### Finding the biaxial strain in the (001) plane that gives GaP (zinc blende) a chosen in-plane stress

The question now is at which biaxial strain in the (001) plane the in-plane stress of GaP (zinc blende) reaches 1.503 GPa, to within 0.300 GPa. I answer it with MACE-MPA-0 calculations in MACE. Keep in mind that the only settings I am able to compute are -2.4, -1.2, +1.2 and +2.4 %.

At −1.2 % I obtain −1.464 GPa. The value so far is too low. Since more stretching needs more tensile stress, I move to +2.4 %, which gives 2.808 GPa. From a straight line through the two latest points I estimate about +1.3 %. So I run at +1.2 %, the nearest setting available, and find 1.425 GPa. This is near enough to 1.503 GPa, and the search is finished.